Which pressure gives Ti2NbW3N6 (P3m1) a lattice parameter c of 16.887 Å, within 0.006 Å? We address this with r2SCAN calculations in VASP 6.6.1. Calculations are available only at 0, 2.5, 5, 7.5 and 10 GPa.

We begin with 0 GPa, which gives 16.944 Å. The result to date is too high. The next step follows from the fact that pressure usually shortens the lattice parameters. Setting 5 GPa gives 16.883 Å.

The target, 16.887 Å, is thus met within the tolerance. In total the search took two runs. An interpolation between the runs places exactly 16.887 Å near 4.67 GPa.